Crystals that contain sodium screened for minimum direct gap

Among 12 crystals that contain sodium, I searched for one with a minimum direct gap of 4.849 eV, within 0.100 eV. The calculations used r2SCAN+D3(BJ) in GPAW, one candidate per run. The geometries come from an earlier relaxation with r2SCAN. That is not the method behind the values here.

For all candidates, the mean atomic mass is known beforehand:

| candidate | structure | mean atomic mass (u) |
|---|---|---|
| NaN3 | R-3m | 16.3 |
| NaSbO3 | Cmcm | 38.5 |
| NaSbO3 | Pnma | 38.5 |
| Na2S3 | Cmc2_1 | 28.4 |
| Na2HgI4 | I-4 | 107.7 |
| Na2GeO3 | Cmc2_1 | 27.8 |
| NaMg2AlTe4 | I-42m | 76.1 |
| NaAgGeS3 | P2_1 | 49.9 |
| NaH | rock salt | 12.0 |
| NaSbS2 | C2/m | 52.2 |
| Na2Se | antifluorite | 41.7 |
| NaHF2 | R-3m | 15.5 |

I went by a trend seen in earlier results for crystals that contain sodium. Those with a higher mean atomic mass mostly have a smaller minimum direct gap.

Na2S3 came first. Its minimum direct gap is 1.630 eV. The result is below the target. I moved to a crystal with a lower mean atomic mass, NaH with 12.0 u. It comes out at 5.274 eV. The linear estimate from the last two results points to a mean atomic mass near 13.9 u. The closest remaining candidate is NaHF2, with 15.5 u. Its result is 7.963 eV. NaHF2 took the result further from the target. That shows the mean atomic mass is only a rough guide. Since the result lies above the target, we turn to a crystal with a higher mean atomic mass, namely Na2GeO3 (27.8 u), which yields 4.057 eV. Joining the last two results with a straight line, the target falls at a mean atomic mass of about 25.3 u. Of the remaining crystals, NaN3 is closest, at 16.3 u. It gives 4.862 eV. So NaN3 fits, with a result of 4.862 eV. I needed five runs to get there.